Films with (100) faces that contain sulfur screened for minimum direct gap

Among 10 films with (100) faces that contain sulfur, I searched for one with a minimum direct gap of 2.580 eV, within 0.050 eV. The calculations used r2SCAN in VASP, one candidate per run.

I looked up the mean nearest-neighbour distance for each candidate in earlier calculations. The table below lists them.

```
candidate,crystal structure,film,mean nearest-neighbour distance (Å)
Cd2SeS(100),Pmn2_1,6.3 Å,2.52
Ag3PS4(100),Pmn2_1,7.5 Å,2.20
Mg2SeS(100),Pmmn,9.4 Å,2.54
SrAgSF(100),P4/nmm,8.1 Å,2.46
Ga2SeS(100),Pmn2_1,9.3 Å,2.31
BPS4(100),I-4,10.6 Å,1.94
Cd5Se4S(100),Immm,7.9 Å,2.63
ZnCd2SeS2(100),I-4m2,6.1 Å,2.43
ZrS2(100),Pca2_1,9.6 Å,2.47
CaSO4(100),Cmcm,3.5 Å,1.62
```

Earlier results for films with (100) faces that contain sulfur show that those with a larger mean nearest-neighbour distance mostly have a smaller minimum direct gap. I used that to choose among the candidates.

The search began with ZnCd2SeS2(100). That gives 1.938 eV. The result is below the target. I moved to a crystal with a smaller mean nearest-neighbour distance, Ga2SeS(100) with 2.31 Å. It comes out at 1.774 eV. With Ga2SeS(100), the rule of thumb failed. Other factors besides mean nearest-neighbour distance matter here. Since the value is too low, the next crystal should have a smaller mean nearest-neighbour distance. The choice is Ag3PS4(100), at 2.20 Å, and it yields 2.490 eV. This falls short. BPS4(100) has a smaller mean nearest-neighbour distance, 1.94 Å, so I tried it next. It gives 2.580 eV. That matches the target of 2.580 eV. The search ends with this crystal, after four runs.